# Search for a wanted band gap among crystals that contain tin

Among 10 crystals that contain tin, the task is to find one with a band gap of 2.5 eV, within 0.1 eV. The band gap is calculated with LDA in GPAW 26.7.0, one candidate at a time. The structures used here come from an earlier relaxation with PBE.

The following table gives the mean atomic mass of every candidate. These values are known beforehand.

\begin{tabular}{lr}
\hline
candidate & mean atomic mass (u) \\
\hline
Ni3Ag3Sn2 (Pmm2) & 92.14 \\
Ge4SnPb3 (P3m1) & 128.85 \\
SnO2 (P3\_121) & 50.24 \\
ZnSnO3 (C2/m) & 46.42 \\
CuPdSn8 (C222) & 111.96 \\
SrSn2PbO6 (Fm-3m) & 62.82 \\
Rb2SnCl6 (Fm-3m) & 55.82 \\
HfSi2SnO8 (I-4m2) & 40.11 \\
ZrSnPb2O6 (Fm-3m) & 72.03 \\
SrGa2Sn2 (Imm2) & 92.90 \\
\hline
\end{tabular}

In earlier results for crystals that contain tin, the mean atomic mass and the band gap mostly move in opposite directions, so that a higher mean atomic mass tends to mean a smaller band gap. The candidates are picked with this in mind.

The first candidate is ZnSnO3, and its band gap comes out at 0.5 eV.

That is too low. A candidate with a lower mean atomic mass is needed, so HfSi2SnO8 (40.11 u) comes next and gives 2.5 eV.

That value is close enough to 2.5 eV, so this crystal is the one sought, found after two runs.